The aim is to find, among 13 crystals of space group Cm, a crystal whose density equals 4.14 g/cm³ to within 0.30 g/cm³. Candidates are evaluated successively by PET-OMat-S calculations with UPET 0.3.1. The mean atomic mass of each candidate, already known, is listed below.

| candidate | mean atomic mass (u) |
|---|---|
| Al4GaAsP4 | 38 |
| AlGa2InSb4 | 96 |
| Ta2AlCo8Ir | 88 |
| ZnCdHg3Te4Se | 137 |
| Al4Ga4PN7 | 32 |
| Al2Ga2InAs2P3 | 55 |
| GeSnC3 | 45 |
| Cu3SbTeS3 | 67 |
| VMnAg5 | 92 |
| Ca2Si2As2PBr3 | 56 |
| Sc4Ga3N7 | 35 |
| Hf2TaNb2CN4 | 79 |
| Al3AsP2 | 36 |

Earlier results for crystals of space group Cm show that those with a higher mean atomic mass mostly also have a higher density. This tendency guides the choice of candidates. We begin with Ta2AlCo8Ir, for which the density comes out as 11.89 g/cm³. The value lies above the target. The next candidate, Al4Ga4PN7, has a lower mean atomic mass of 32 u and gives 4.39 g/cm³. Its result meets the target of 4.14 g/cm³, so this is the crystal that was looked for.